We seek, among 8 crystals of four elements, one whose band gap is 2.7 eV within 0.2 eV, calculating the band gap of one candidate at a time with PBE0@PBE in GPAW. The geometries used here come from a relaxation with PBE. Candidates and their known mean atomic mass:

| candidate | structure | mean atomic mass (u) |
|---|---|---|
| Ba4H3Cl4F | I-42m | 59.4 |
| RbLiTa2O6 | Amm2 | 55.0 |
| Rb2TaNbO6 | P4/mmm | 54.1 |
| Ba2SrZr3O9 | P-3m1 | 52.0 |
| KLiTa2O6 | R3 | 50.4 |
| MgCd2Te2Se | P3m1 | 97.2 |
| ZnCd2HgSe4 | Cm | 100.8 |
| Sr2ZrHfO6 | Pmna | 54.1 |

Among crystals of four elements, a higher mean atomic mass has mostly gone with a smaller band gap in earlier results. The choice of candidate follows this trend.

For Ba2SrZr3O9, the first candidate, the band gap is 5.7 eV.

Too high. Next candidate, higher in mean atomic mass: MgCd2Te2Se (97.2 u), with 1.9 eV.

Too low. Next candidate, lower in mean atomic mass: Ba4H3Cl4F (59.4 u), with 5.6 eV.

Result: no crystal found. From the results so far and the rule that guided the search, the wanted crystal should have a mean atomic mass between 59.4 u and 97.2 u. No untried candidate lies in this interval. Closest result: MgCd2Te2Se, with 1.9 eV.